This search looked for a crystal among 10 crystals that contain silicon whose formation energy was −0.45 eV/atom to within 0.10 eV/atom. Each candidate was calculated separately with PBEsol in VASP.

For each candidate, mean nearest-neighbour distance was available from earlier calculations and is shown here.

| candidate | mean nearest-neighbour distance (Å) |
|---|---|
| Nb3Ni4WSi4 (Pm) | 2.3826 |
| NaLaSi2O6 (P4/mmm) | 1.9371 |
| HgSi4 (Fmmm) | 2.4474 |
| Hf4SiGe3S4 (I-42m) | 2.6076 |
| CoNiRu2Si8 (P2/m) | 2.3159 |
| Hf2CoNi3Si4 (Cm) | 2.3535 |
| SiSn3 (P3m1) | 2.6603 |
| Ni2Ir2SiGe3 (Pm) | 2.3695 |
| Ti2SiGeO8 (I-4) | 1.7671 |
| Mn2SiO4 (spinel) | 1.8117 |

Among crystals that contain silicon, a larger mean nearest-neighbour distance had mostly gone with a higher formation energy in earlier results, and the choice was guided by this.

1. The first candidate was NaLaSi2O6, with a formation energy of −2.85 eV/atom.
2. To bring the value up toward the target, SiSn3 was taken next for its larger mean nearest-neighbour distance of 2.6603 Å. The result was 0.11 eV/atom.
3. The last two results, joined by a straight line, suggested a mean nearest-neighbour distance of about 2.5235 Å. The next run was therefore for HgSi4, at 2.4474 Å, and gave 0.28 eV/atom.
4. HgSi4 went against the expected trend, moving the result away from the target. Since mean nearest-neighbour distance did not account for this alone, the search continued. To bring the value down toward the target, CoNiRu2Si8 was taken next for its smaller mean nearest-neighbour distance of 2.3159 Å. The result was −0.43 eV/atom.

This crystal was within the tolerance of the target, and the search ended after four runs.